The aim is to find which of 15 crystals of space group Pm has a density of 7.06 g/cm³, within 0.10 g/cm³. The density is calculated with PET-MAD-S 1.6+D3(BJ) in UPET 0.3.1, one candidate at a time.

The mean atomic mass of each candidate is already known and is listed in the table below.

| candidate | mean atomic mass (u) |
|---|---|
| MgZn2CdTe4 | 97.23 |
| Y2AlGa3In2N8 | 47.23 |
| Ga10SbAsP8 | 57.09 |
| Zn3HgS4 | 65.62 |
| ZrHf3Te3Se5 | 117.03 |
| ZrHf3Se2S6 | 81.42 |
| Al2GaInP4 | 45.30 |
| ZrHf3Se4S4 | 89.23 |
| ZnCdTeSe | 96.09 |
| Sb7AsS12 | 65.60 |
| Hf2Se3S | 104.33 |
| In6SbAsP4 | 84.12 |
| WMoSe2S2 | 83.64 |
| GaAl3N4 | 25.84 |
| CdHg3O4 | 97.27 |

In earlier results for crystals of space group Pm, those with a higher mean atomic mass mostly had a higher density. The search relies on this trend when choosing candidates. For the first candidate, In6SbAsP4, the calculated density is 5.15 g/cm³. Because the last result is too low, the search moves to a crystal with a higher mean atomic mass, namely ZrHf3Te3Se5 (117.03 u). The result is 7.17 g/cm³. A straight line fitted to the previous two results reaches the target at a mean atomic mass of about 115.24 u. Of those not yet calculated, Hf2Se3S (104.33 u) comes nearest and yields 7.06 g/cm³. This crystal meets the target of 7.06 g/cm³ within the tolerance, and the search ends after three runs.